# Selection of a crystal with a target refractive index from crystals that contain yttrium

Among 13 crystals that contain yttrium, the one with a refractive index of 2.868, within 0.040, is sought. The refractive index is calculated with PBEsol in VASP 6.6.1 for one candidate at a time.

Below, each candidate is listed with its minimum direct gap from earlier calculations.

| candidate | structure | minimum direct gap (eV) |
|---|---|---|
| YAl4N5 | I4/m | 2.562 |
| YScTaNbO8 | P2 | 3.904 |
| YGaN2 | P-4m2 | 1.746 |
| YNbO4 | C2/c | 3.723 |
| Y2Ti2O7 | Fd-3m | 2.836 |
| RbYS2 | R-3m | 2.830 |
| LuY2ScO6 | P-6m2 | 3.216 |
| YAl3O6 | R3 | 4.994 |
| YAl2InN4 | P2/m | 1.515 |
| LiYS2 | I-42d | 3.022 |
| YAlInN3 | P3m1 | 1.906 |
| YTlS2 | P6_3/mmc | 2.394 |
| YbYAl2O6 | P-3m1 | 3.968 |

In earlier results for crystals that contain yttrium, the refractive index is mostly lower when the minimum direct gap is larger. The selection of candidates is based on this.

The first candidate is YAl4N5, for which a refractive index of 2.526 is obtained. A smaller minimum direct gap is sought in the next candidate because the last result lies below the target. This leads to YAl2InN4, with 1.515 eV, which gives 2.828. With this result inside the tolerance, the crystal is identified as the one sought, after two runs.